# A target shear modulus among crystals that contain aluminium

This search goes through 12 crystals that contain aluminium one at a time, calculating the shear modulus with PBEsol in SIESTA, until one reaches 165.60 GPa within 4.00 GPa.

From earlier calculations, the candidates have the following volumes per atom:

```json
[
  {"candidate": "Al3As2P", "structure": "I-4m2", "volume per atom (Å³)": 22.320},
  {"candidate": "Al2PN", "structure": "R3m", "volume per atom (Å³)": 15.155},
  {"candidate": "YAlN2", "structure": "P4/mmm", "volume per atom (Å³)": 12.015},
  {"candidate": "Sc2AlInN4", "structure": "C2/m", "volume per atom (Å³)": 10.938},
  {"candidate": "TiAl3", "structure": "I4/mmm", "volume per atom (Å³)": 15.615},
  {"candidate": "AlGa2As2P", "structure": "Imm2", "volume per atom (Å³)": 22.302},
  {"candidate": "ScAlN2", "structure": "R-3m", "volume per atom (Å³)": 9.806},
  {"candidate": "Al4SbAs3", "structure": "P-43m", "volume per atom (Å³)": 24.670},
  {"candidate": "LaAl2Ni", "structure": "Cmmm", "volume per atom (Å³)": 19.877},
  {"candidate": "AlBSbAs", "structure": "Pmm2", "volume per atom (Å³)": 20.948},
  {"candidate": "Al2PN", "structure": "P-4m2", "volume per atom (Å³)": 14.946},
  {"candidate": "AlGaIn2O6", "structure": "P-6m2", "volume per atom (Å³)": 11.385}
]
```

The choice is guided by earlier results for crystals that contain aluminium: in these, a larger volume per atom usually comes with a lower shear modulus.

Starting with LaAl2Ni, we obtain 44.97 GPa. That is too low, so next is a crystal with a smaller volume per atom: Sc2AlInN4, at 10.938 Å³. It gives 130.80 GPa. The result is below the target, so we moved to ScAlN2, whose volume per atom is smaller at 9.806 Å³. It gives 168.00 GPa. This meets the target of 165.60 GPa, so it is the crystal in question.